For MgCdSn2O6 (R3), the biaxial strain in the (0001) plane is sought at which the in-plane stress equals −3.398 GPa to within 0.300 GPa. The in-plane stress is calculated with PBEsol using VASP. The accessible settings are limited to -1, -0.5, +0.5 and +1 %, and the answer is therefore confined to these values.

The initial run at −0.5 % returned −1.703 GPa.

Given that more stretching needs more tensile stress, a value that is too high indicates on which side the next setting should lie. Accordingly, −1 % was chosen and gave −3.429 GPa.

This result falls within the accepted tolerance around the target of −3.398 GPa. No further setting was tested.

Interpolating between the runs, exactly −3.398 GPa would be reached at about −0.991 %.